# Searching crystals of the Cu3Au type for a chosen transverse speed of sound

In this example, the question is which of 10 crystals of the Cu3Au type has a transverse speed of sound of 3.36 km/s, within 0.05 km/s. We calculate the transverse speed of sound for one candidate at a time, using SevenNet-l3i5 in SevenNet. The mean atomic mass of each candidate is already known, as listed in the table below.

```
candidate  mean atomic mass (u)
FeIr3                    158.13
GaNi3                     61.45
ScIn3                     97.35
Pd3Ir                    127.87
ScAl3                     31.48
TiZn3                     61.00
Ni3Sb                     74.46
MnPt3                    160.04
CoNi3                     58.75
Pd3Rh                    105.54
```

Since earlier results for crystals of the Cu3Au type show that a higher mean atomic mass mostly comes with a lower transverse speed of sound, the mean atomic mass gives us a hint about where to look. As a first try, ScAl3 gives 3.43 km/s. That is too high, so next is a crystal with a higher mean atomic mass: CoNi3, at 58.75 u. It gives 3.39 km/s. Here we have found the crystal we wanted, after two runs.